Calculations with HSE06 in VASP 6.6.1 are used to locate the biaxial strain in the (110) plane at which the minimum direct gap of Sr2ZrHfO6 (I4/m) reaches 5.418 eV to within 0.004 eV. The crystal structures had been relaxed with PBE before these calculations. Runs are limited to -3, -2, -1 and 0 %, and no intermediate settings are available.

We begin at -3 %, which gives 5.503 eV.

A value that is too high at the outermost setting leaves only one direction for the search. The next run therefore used -1 %, and the value obtained was 5.447 eV.

From the last two runs, a linear estimate puts the target at roughly 0.0 %. The run at 0 %, the nearest available setting, gives 5.419 eV.

The deviation from the target is now within the tolerance. In all, three runs were made.